The aim is to find the uniaxial strain along z at which the pressure of CdSe (zinc blende) reaches -1.44 GPa, within 0.09 GPa. Calculations with PBEsol in the unnamed plane-wave code answer this. Calculations could be carried out at -3, -2, -1.5, -1, +0.5, +1, +1.5, +2.5 and +3 % and at no other settings.

The starting point is +1.5 %. It gives -0.75 GPa.

The result so far is too high. It is known that stretching a crystal lowers the pressure in it. The next run therefore uses +3 %. It gives -1.45 GPa.

The target is reached at +3 %, with -1.45 GPa. In total, two runs were made.